### Tuning the density of NiPtSiGe (Pm) through the pressure

We determine, through calculations with WC in SIESTA, the pressure at which the density of NiPtSiGe (Pm) equals 10.886 g/cm³ within 0.040 g/cm³. Runs were possible at 0, 5, 10 and 15 GPa and at no other settings, which limits the question to these points.

At 0 GPa, the initial run gives 10.319 g/cm³. The value so far was too low. Because pressure raises the density, the next run used 5 GPa, which gave 10.620 g/cm³. Following a linear estimate of about 9.4 GPa from the last two runs, we take the closest available setting, 10 GPa, which gives 10.882 g/cm³. That is close enough to the target of 10.886 g/cm³, and the search is complete after three runs.